This brief looks among 8 crystals of space group Cm for one with a formation energy of −1.44 eV/atom, with a tolerance of 0.05 eV/atom. Runs use PBEsol in Quantum ESPRESSO, one candidate at a time.

Below, I list the known mean atomic mass of every candidate.

<table>
<tr><th>candidate</th><th>mean atomic mass (u)</th></tr>
<tr><td>HfTiO4</td><td>48.4</td></tr>
<tr><td>Fe3Co3Ni4Pd2</td><td>66.0</td></tr>
<tr><td>CdHgS2</td><td>94.3</td></tr>
<tr><td>GaIn3Sb4</td><td>112.7</td></tr>
<tr><td>Zn2Cd2TeSe3</td><td>90.0</td></tr>
<tr><td>TaNb3As4P4</td><td>73.6</td></tr>
<tr><td>YSc2AlGaN5</td><td>34.6</td></tr>
<tr><td>Tl3Cu5O4</td><td>82.9</td></tr>
</table>

Guide for the choice: in earlier results for crystals of space group Cm, crystals with a higher mean atomic mass have mostly had a higher formation energy. I start with Tl3Cu5O4, which gives −0.41 eV/atom. Too high. I pick Fe3Co3Ni4Pd2, with a lower mean atomic mass of 66.0 u, and get 0.04 eV/atom. For Fe3Co3Ni4Pd2, the value went the wrong way, which shows that the mean atomic mass is only part of the picture. Being too high, the result pointed to a lower mean atomic mass. YSc2AlGaN5 (34.6 u) was calculated next and gave −1.41 eV/atom. This crystal meets the target, which ends the search after three runs.